At which strain along [001] under uniaxial stress does the transverse strain of MgO (rock salt) come to 0.345 %, within 0.050 %? This was answered with optPBE-vdW calculations in VASP 6.6.1. Runs were possible only at -2, -1, +1 and +2 %.

At -2 %, the first run gave 0.500 %.

The last value came out too high. As a crystal that is stretched in one direction usually shrinks across it, the appropriate side was clear, and +1 % produced -0.235 %.

A straight line through the last two runs reached the target at about -1.4 %. The nearest available setting, -1 %, gave 0.244 %.

No setting met the tolerance. The target of 0.345 % lay between the results for -2 % and -1 %, two neighbouring settings, but neither result came within the tolerance. The closest was -1 %, at 0.244 %. A linear interpolation between the two results reached the target at about -1.4 %.